**Tuning the minimum direct gap of GeSnSe2 (single layer) by biaxial strain in its plane**

The minimum direct gap of GeSnSe2 (single layer) should come to 1.02 eV, within 0.01 eV. The biaxial strain in its plane that achieves this is sought with LDA in VASP 6.6.1. Runs are possible only at 0, +1.2, +2.4 and +3.6 %.

Run one: 0 %, giving 0.81 eV. Run one took an extreme setting and fell short. Settings on one side are all that is left. Trying +1.2 % gives 0.93 eV. Drawing a straight line through the last two results puts the target at about +2.1 %. The run at +2.4 %, the nearest setting, gives 1.02 eV. Close enough to 1.02 eV. The search stops after three runs.

For reference, the runs in the order they were carried out:

| strain (%) | minimum direct gap (eV) |
|---|---|
| 0 | 0.81 |
| 1.2 | 0.93 |
| 2.4 | 1.02 |